The aim is to identify which of 12 crystals of four elements has an effective hole mass of 0.36 mₑ, to within 0.07 mₑ. The effective hole mass is calculated with revTPSS in VASP, one candidate at a time. Prior to these calculations, the crystal structures were relaxed with PBEsol.

For each candidate, the minimum direct gap has been determined in previous calculations, as summarised in the table below.

| candidate | minimum direct gap (eV) |
|---|---|
| Mg3Zn2Se2S3 (R3m) | 2.265 |
| Sc2AlIn3N6 (Amm2) | 1.614 |
| MgCdGe2P4 (I-4) | 1.502 |
| HfTi2SiO8 (Pmm2) | 2.189 |
| Sc3AlIn2N6 (P3m1) | 1.285 |
| HfSi2SnO8 (P3m1) | 3.299 |
| Sc3GaIn2N6 (P3m1) | 1.188 |
| Mg3HgTe3Se (R3m) | 1.020 |
| HgPb3Te3Se (R3m) | 0.750 |
| LaInTeSe (R3m) | 1.407 |
| AlB2PN2 (P3m1) | 1.175 |
| AlGa2P2N (I-4m2) | 0.681 |

In selecting candidates, use is made of the observation, based on earlier results for crystals of four elements, that a larger minimum direct gap is mostly associated with a larger effective hole mass.

As the first candidate, Sc3AlIn2N6 is calculated, yielding an effective hole mass of 0.53 mₑ. The result is above the target, which points to a crystal with a smaller minimum direct gap. For AlB2PN2, with a minimum direct gap of 1.175 eV, the value obtained is 0.36 mₑ. As this value is within the tolerance of the target, the search is concluded, and this crystal is the one sought.